# A crystal with a chosen elastic constant C44 among crystals of three elements

Which of 11 crystals of three elements has an elastic constant C44 of 25.8 GPa, within 3.0 GPa? We calculate the elastic constant C44 for one candidate at a time, using PET-OMat-S in UPET.

Earlier calculations give the mean nearest-neighbour distance for each candidate. They are listed in the table below.

\begin{tabular}{lr}
\hline
candidate & mean nearest-neighbour distance (Å) \\
\hline
MnFe2Co3 (P4/mmm) & 2.4723 \\
Mg5Co9As7 (P-6) & 2.4066 \\
CdHgS2 (R3m) & 2.5785 \\
Lu2NiSi3 (P-6m2) & 2.5235 \\
Li2AlPt (F-43m) & 2.6174 \\
Hf2RuN3 (I4/mmm) & 2.1455 \\
Hf2TiC3 (I4/mmm) & 2.2247 \\
NiCu6Pt (P4/mmm) & 2.5404 \\
ZrVN2 (P4/mmm) & 2.1976 \\
TiTaMo (P3m1) & 2.7322 \\
RbGa6Au4 (P-6m2) & 2.7834 \\
\hline
\end{tabular}

Earlier results for crystals of three elements show a trend. Those with a larger mean nearest-neighbour distance mostly have a lower elastic constant C44. I used this to choose the next candidate.

First we calculate TiTaMo. It gives 63.8 GPa.

Since the result is too high, we look for a larger mean nearest-neighbour distance. RbGa6Au4 has 2.7834 Å. Its result is 27.2 GPa.

This is within the tolerance of the target. So this is the crystal we were looking for.